From 10 crystals that contain scandium, a crystal with a volume per atom of 74.45 Å³, within 0.90 Å³, was sought. Each candidate was calculated individually with PBE in VASP 6.6.1.

The following table gives the mean atomic mass of each candidate, which was available beforehand.

| candidate | structure | mean atomic mass (u) |
|---|---|---|
| ScInTeSe | P6_3mc | 91.6 |
| Sc3H2 | P-3m1 | 27.4 |
| Sc2AlN3 | P-3m1 | 26.5 |
| CsScCl3 | I4/mcm | 56.8 |
| ScHf2O2 | P6_3/mmc | 86.8 |
| Cs3Sc | Cu3Au type | 110.9 |
| ScBBr6 | P4/mnc | 66.9 |
| Sc5Al | P4/mmm | 42.0 |
| KScS2 | P4/mmm | 37.0 |
| KScBr4 | F-43m | 67.3 |

The choice was guided by earlier results for crystals that contain scandium, in which a higher mean atomic mass mostly went with a larger volume per atom.

A first calculation for ScBBr6 yielded a volume per atom of 35.76 Å³. The next candidate, Cs3Sc, was chosen for its higher mean atomic mass of 110.9 u, because the previous value was too low. It gave 74.23 Å³. This value agreed with the target of 74.45 Å³ within the tolerance, and the crystal was taken as the one sought.